The aim of this search is a transverse speed of sound of 2.4 km/s within 0.1 km/s among 11 crystals that contain yttrium. The transverse speed of sound of each candidate was calculated individually with MACE-MPA-0 in MACE.

Each candidate's mean nearest-neighbour distance was already available from earlier calculations. I list them here.

\begin{tabular}{lr}
\hline
candidate & mean nearest-neighbour distance (Å) \\
\hline
YBO3 (cubic perovskite) & 1.90 \\
YCo3Ni2 (Cmmm) & 2.46 \\
YSc2In2N5 (C2/c) & 2.28 \\
LuYAl2O6 (Imm2) & 1.96 \\
Y2InTl5 (I4/mmm) & 3.36 \\
Y2Sc4AlInN8 (P-1) & 2.24 \\
YSc8InN10 (P-1) & 2.23 \\
Y2ScGaO6 (R3) & 2.11 \\
YMg (CsCl type) & 3.30 \\
YB6 (Pm-3m) & 1.84 \\
LuYS3 (R32) & 2.69 \\
\hline
\end{tabular}

Earlier results for crystals that contain yttrium show that those with a larger mean nearest-neighbour distance mostly have a lower transverse speed of sound. I used this to guide the choice of the next candidate.

The first candidate is LuYAl2O6, whose transverse speed of sound comes out as 3.5 km/s.

Because this is too high, I picked YCo3Ni2 next, with a larger mean nearest-neighbour distance (2.46 Å). The calculation yields 2.8 km/s.

A linear estimate from the last two points gives a mean nearest-neighbour distance of about 2.75 Å, so I chose LuYS3, whose mean nearest-neighbour distance of 2.69 Å is the nearest among the remaining candidates. This gives 2.4 km/s.

This crystal is therefore the one I was looking for.